### Bismuth-doped crystals and the search for a wanted substitution energy

Using MACE-MPA-0 in MACE, we calculate the substitution energy of 11 bismuth-doped crystals one after the other until one reaches 2.0 eV within 0.2 eV. The table below lists the change in volume per atom for every candidate, taken from earlier calculations.

\begin{tabular}{lrrr}
\hline
candidate & crystal structure & defect & change in volume (\%) \\
\hline
SrSiO3 & cubic perovskite & Bi-doped, cell of 40 atoms & 17.4 \\
ZrHfO4 & Pban & Bi-doped, cell of 24 atoms & 3.3 \\
Zr7HfN8 & C2/m & Bi-doped, cell of 32 atoms & 2.4 \\
Si4SnC5 & P3m1 & Bi-doped, cell of 40 atoms & 1.2 \\
YAl2Ru3 & P6/mmm & Bi-doped, cell of 36 atoms & 2.0 \\
Si6GeC5 & Cm & Bi-doped, cell of 48 atoms & 1.7 \\
ZnCuAgSnSe4 & I-4 & Bi-doped, cell of 32 atoms & 1.3 \\
Sc2S3 & Fddd & Bi-doped, cell of 40 atoms & 1.8 \\
W2Mo3Si3 & Ibam & Bi-doped, cell of 32 atoms & 2.8 \\
Ti2NbN3 & I4/mmm & Bi-doped, cell of 30 atoms & 4.3 \\
SnO2 & P4\_2/mnm & Bi-doped, +3\% biaxial strain in the (001) plane, cell of 24 atoms & 1.9 \\
\hline
\end{tabular}

Earlier results for bismuth-doped crystals show that those with a larger change in volume per atom mostly have a higher substitution energy. This guides the choice of candidates.

The first candidate is Bi-doped Zr7HfN8, and its substitution energy comes out as 7.2 eV. Too high a value calls for a smaller change in volume per atom. With 1.2 %, Bi-doped Si4SnC5 fits, and its calculation yields 2.1 eV. Here the result agrees with the target of 2.0 eV, which identifies this crystal as the one sought.